The search covers 12 crystals that contain zinc. Goal: a lattice thermal conductivity at 300 K of 8.4 W/(m K), within 0.8 W/(m K). Each candidate is run separately with PBEsol in the unnamed code. The mean atomic mass is already known for every candidate:

```json
[
  {"candidate": "Mg2Zn3SeS4", "structure": "I-4m2", "mean atomic mass (u)": 45},
  {"candidate": "CdZnS2", "structure": "Pmn2_1", "mean atomic mass (u)": 60},
  {"candidate": "Zn3Hg3Se2S4", "structure": "P3m1", "mean atomic mass (u)": 90},
  {"candidate": "ZnCd5S6", "structure": "P3m1", "mean atomic mass (u)": 68},
  {"candidate": "ZnCu2GeS4", "structure": "I-4", "mean atomic mass (u)": 49},
  {"candidate": "MgZn3Te4", "structure": "P3m1", "mean atomic mass (u)": 91},
  {"candidate": "HgZnTe2", "structure": "P3m1", "mean atomic mass (u)": 130},
  {"candidate": "Mg3ZnSi2O8", "structure": "R-3m", "mean atomic mass (u)": 23},
  {"candidate": "ZnSnAsP", "structure": "I2_12_12_1", "mean atomic mass (u)": 72},
  {"candidate": "ZnSnAs2", "structure": "P-4m2", "mean atomic mass (u)": 83},
  {"candidate": "ZnIn2Te4", "structure": "I-4", "mean atomic mass (u)": 115},
  {"candidate": "TaZn2N3", "structure": "Cmc2_1", "mean atomic mass (u)": 59}
]
```

Among crystals that contain zinc, those with a higher mean atomic mass mostly have a lower lattice thermal conductivity at 300 K, according to earlier results. The choice follows that.

A first run on ZnIn2Te4 returns a lattice thermal conductivity at 300 K of 2.5 W/(m K). To bring the value up, the next candidate has a lower mean atomic mass: Zn3Hg3Se2S4 (90 u). It returns 1.8 W/(m K). Against the tendency, Zn3Hg3Se2S4 landed further from the target. Clearly mean atomic mass alone does not decide. To bring the value up, the next candidate has a lower mean atomic mass: CdZnS2 (60 u). It returns 9.9 W/(m K). A straight line through the last two results puts the target at a mean atomic mass of about 66 u. Closest among those left is ZnCd5S6 (68 u), which gives 8.1 W/(m K). With this result, the crystal sought is identified.